# Finding a crystal with a given elastic constant C11 among crystals that contain boron

Take 9 crystals that contain boron. We look for an elastic constant C11 of 412 GPa, with a tolerance of 10 GPa. We calculate one crystal after another with r2SCAN in VASP. The table below lists the formation energy for each candidate. These values come from earlier calculations.

| candidate | structure | formation energy (eV/atom) |
|---|---|---|
| B2SbAs | R3m | 0.183 |
| BAs | zinc blende | -0.107 |
| TaB2 | P6/mmm | -0.660 |
| HfTaB2 | P4/mmm | -0.613 |
| AlB2 | P6/mmm | -0.050 |
| BN | zinc blende | -1.358 |
| GaB2As3 | P3m1 | -0.017 |
| YB2C2 | P4/mbm | -0.590 |
| GaB2PN2 | I-4m2 | -0.399 |

Earlier results give us a hint for crystals that contain boron. Those with a higher formation energy mostly have a lower elastic constant C11. We let this guide the choice. First up is YB2C2, which gives 524 GPa. That is too high. So we want a crystal whose formation energy is higher. We take BAs, with a formation energy of -0.107 eV/atom. It gives 290 GPa. A linear estimate from the last two points says the formation energy should be about -0.359 eV/atom. The closest remaining candidate is GaB2PN2, with -0.399 eV/atom. Its result is 460 GPa. Start with the rule that guided the search. Combined with our results, it says the formation energy should lie between -0.399 eV/atom and -0.107 eV/atom. Then compare that with the candidates still untried. There is no overlap. The nearest we came was 460 GPa, for GaB2PN2. So we stop here without finding the crystal we wanted.